The band gap of CrBrO (single layer) was to be brought to 0.35 eV, within 0.01 eV, by choice of the biaxial strain in its plane. The runs used PBEsol in Quantum ESPRESSO. Runs were possible only at the following settings: -3, -1.5, 0, +1.5 and +3 %.

A first run at 0 % gave 0.42 eV. Too high so far. One run alone could not show the direction, and a second was made at -3 %, with 0.33 eV. The results at -3 % and 0 % bracketed the target. A run at -1.5 %, between them, gave 0.38 eV. The search stopped here with no setting inside the tolerance. The target, 0.35 eV, lay between the results of the adjacent settings -3 % and -1.5 %, and neither was within the tolerance. Of the two, -3 % was closer, with 0.33 eV. A straight line between the results met the target at about -2.4 %.

A record of all runs, in the order in which they were performed, is given below.

| strain (%) | band gap (eV) |
|---|---|
| 0 | 0.42 |
| -3 | 0.33 |
| -1.5 | 0.38 |